We want the lattice parameter c of BeCu2GeTe4 (I-4) to equal 11.29 Å, within 0.05 Å. The setting we vary is the share of Te replaced by Se. Each run is a PET-OMat-S calculation in UPET 0.3.1. Keep in mind that only a few settings are available. They are 0, 25, 50, 75 and 100 %.

The first run is at 100 %. It gives 10.78 Å.
A result that is too low at the outermost setting leaves only one direction open. The subsequent run therefore used 75 %, for which the value was 11.01 Å.
From the last two runs, a linear estimate gives about 45 %. The nearest available setting is 50 %. It yields 11.26 Å.
The result is close enough to the target of 11.29 Å. We can stop the search now.